The question is at which pressure the density of Cu2AgSn (R-3m) comes to 9.844 g/cm³, within 0.020 g/cm³. The runs use PBEsol in VASP 6.6.1. The choice of setting is limited to 0, 1.5, 3 and 4.5 GPa.

At 3 GPa, the first run gives 9.727 g/cm³. The value is too low. We know that pressure raises the density. So we move to 4.5 GPa. The result is 9.836 g/cm³. The target 9.844 g/cm³ is met within the tolerance. The search ends here.